The target is a mean nearest-neighbour distance of 2.1444 Å for BaTiO3 (cubic perovskite), within 0.0010 Å. The setting to vary is the biaxial strain in the (001) plane. Each run uses SCAN in VASP 6.6.1. Only the following settings can be computed: -1.2, 0, +1.2 and +2.4 %.

A run at +2.4 % comes first. It returns 2.1710 Å. The value so far is too high. We know that stretching a crystal usually moves its atoms apart. The next setting is therefore +1.2 %. It gives 2.1663 Å. Right direction, too small a step. The next run goes further, to 0 %. It returns 2.1626 Å. The value moved toward the target but fell short of it. We go further, to −1.2 %. The result is 2.1448 Å. This is close enough. The search is complete after four runs.